Candidate selection for a required band gap among crystals of space group P4/nmm that contain tellurium

The task is to find which of 12 crystals of space group P4/nmm that contain tellurium has a band gap of 0.707 eV, to within 0.060 eV. The band gap is calculated for one candidate at a time with r2SCAN in VASP 6.6.1. For guidance, the mean atomic mass of each candidate, already known, is tabulated below.

| candidate | mean atomic mass (u) |
|---|---|
| BaLiTeF | 73 |
| ZrTeO | 78 |
| SnPbTe2 | 145 |
| Cd2TeSe | 108 |
| LuTe2 | 143 |
| La2SbTe3 | 130 |
| BaCuTe2 | 114 |
| LaCuTeO | 87 |
| TlAgTe | 147 |
| LaBiTe2O | 124 |
| LaTeCl | 101 |
| Pb2TeS | 144 |

The selection draws on earlier results for crystals of space group P4/nmm that contain tellurium, in which a higher mean atomic mass has mostly been accompanied by a smaller band gap. SnPbTe2 was calculated first and gives 0.555 eV. This is below the target, so a crystal with a lower mean atomic mass was chosen next: LuTe2, whose mean atomic mass is 143 u. It gives 0.000 eV. The result for LuTe2 moved away from the target, contrary to the rule of thumb, so the mean atomic mass is not the only factor at work. Next comes LaBiTe2O, chosen for its lower mean atomic mass of 124 u because the last result was too low, and it yields 0.750 eV. This crystal meets the requirement, and no further candidates need checking.